**Finding the share of Cr replaced by Fe that gives Cr3InCl4O4 (single layer) a prescribed net spin moment per atom**

Calculations with RPBE in SIESTA 5.4.2 are used to determine the share of Cr replaced by Fe at which the net spin moment per atom of Cr3InCl4O4 (single layer) equals 0.971 μB, within 0.020 μB. The geometries were taken from an earlier relaxation carried out with PBE. Calculations can be carried out at the following settings only: 0, 33.3, 66.7 and 100 %.

At 0 %, the calculation yields 0.750 μB. The value from the first run, made at a limiting setting, is too low. The search is thus confined to one side, and 33.3 % is tried next, giving 0.893 μB.

A straight-line estimate from the last two runs gives approximately 51 %. The nearest possible setting, 66.7 %, is taken, and a value of 0.967 μB results. Since this lies within the tolerance, no further run is needed.

All runs described above are listed below in the order in which they were carried out.

\begin{tabular}{lr}
\hline
share replaced (\%) & net moment per atom (μB) \\
\hline
0 & 0.750 \\
33.3 & 0.893 \\
66.7 & 0.967 \\
\hline
\end{tabular}